The aim is to determine the strain along [010] under uniaxial stress for which Nb3WO8 (C2/m) attains a volume per atom of 11.44 Å³, within a tolerance of 0.01 Å³. The calculations are carried out in VASP 6.6.1 with PBEsol. Calculations are available only at the following settings: -1.5, -0.75, 0, +0.75 and +1.5 %.

The search begins at 0 %, where the result is 11.48 Å³. So far the result is too high. It is known that stretching a crystal usually gives it more volume. The search therefore moves to -1.5 %, which yields 11.40 Å³. From the last two runs, a linear estimate puts the target at about -0.75 %. Of the settings available, -0.75 % lies closest, and there the result is 11.44 Å³. This lies within the tolerance around the target of 11.44 Å³, and the search ends after three runs.

The runs described above are listed below in the order in which they were carried out.

| strain (%) | volume per atom (Å³) |
|---|---|
| 0 | 11.48 |
| -1.5 | 11.40 |
| -0.75 | 11.44 |